Question: which of 11 crystals that contain silver has a minimum direct gap of 0.92 eV, within 0.08 eV? The minimum direct gap is calculated with HSE06@PBE in GPAW, one candidate at a time. Structures: relaxed with LDA prior to the calculations reported here. The following table gives the mean atomic mass, known beforehand, for every candidate.

```
candidate	mean atomic mass (u)
Ag3AuS2 (R32)	97.5
AgGaS2 (I-42d)	60.4
Ag2BrCl (R-3m)	82.8
AgNO3 (R-3c)	34.0
Ag2ICl (R-3m)	94.5
AgInTe2 (I-42d)	119.5
Na4Ag4TeSe2S (I4mm)	70.1
BeGaAgS3 (P-1)	47.1
YAgSe2 (P3m1)	88.7
NaAg2SbS4 (I-42m)	61.1
Hf2AgIrSn2 (R3m)	149.1
```

Trend for crystals that contain silver from earlier results: higher mean atomic mass, mostly smaller minimum direct gap. The search follows this trend.

First, Ag2BrCl is calculated, giving 2.05 eV. The result is too high. AgInTe2, with a higher mean atomic mass of 119.5 u, follows and gives 0.96 eV. This crystal satisfies the tolerance for the target value 0.92 eV, which ends the search after two runs.